Here the goal is a volume per atom of 28.889 Å³ for SiGeSn2 (Pmm2), to within 0.100 Å³, by adjusting the share of Sn replaced by Pb. I did the calculations with PET-OMAD-S in UPET. Keep in mind that I can only compute at 0, 25, 50 and 100 %.

My first run was at 0 %, which gives 27.545 Å³. A run at one limit of the range gave a value that is too low. The search can only move inward from there. Next comes 25 %, with a result of 28.202 Å³.

Fitting a straight line to the last two points puts the target near 51 %, so I ran the closest available setting, 50 %, and got 28.914 Å³. Since this is within the tolerance, I ended the search here.